# Using the pressure to bring the lattice parameter a of Al2GaInO6 (R3) to a wanted value

The task in this exercise is to find the pressure that brings the lattice parameter a of Al2GaInO6 (R3) to 5.014 Å, to within 0.002 Å, using MACE-MPA-0+D3(BJ) as implemented in MACE 0.3.16. Calculations are available only at the following settings: 0, 2, 4 and 6 GPa.

At 0 GPa, the first result is 5.040 Å. The value so far is too high. Because pressure usually shortens the lattice parameters, the next setting should lie on the side this indicates, so we try 2 GPa. It gives 5.026 Å. Fitting a straight line to the last two results puts the target at roughly 3.7 GPa. Running at 4 GPa, the nearest setting, gives 5.013 Å. This is within the tolerance, so the search ends.

For reference, all runs from this exercise are collected here in the order they were carried out.

| pressure (GPa) | a (Å) |
|---|---|
| 0 | 5.040 |
| 2 | 5.026 |
| 4 | 5.013 |